The question here is at which strain along [0001] under uniaxial stress the minimum direct gap of Si3Ge (P3m1) reaches 0.90 eV, within 0.01 eV. Calculations with r2SCAN in GPAW 26.7.0 are used to answer it. Calculations are available only at the following settings: -1.5, -1, -0.5 and 0 %.

At 0 %, the first run gives 0.99 eV. Starting at the limit of the range, the first run gave too high a value. The remaining settings all lie on one side of it. Of these, −0.5 % comes next. Its run gives 0.95 eV. The last two runs, joined by a straight line, suggest about −1.12 %. We therefore try −1 %, the nearest available setting, which gives 0.91 eV. The result lies within the tolerance of the target value, so no further runs are needed.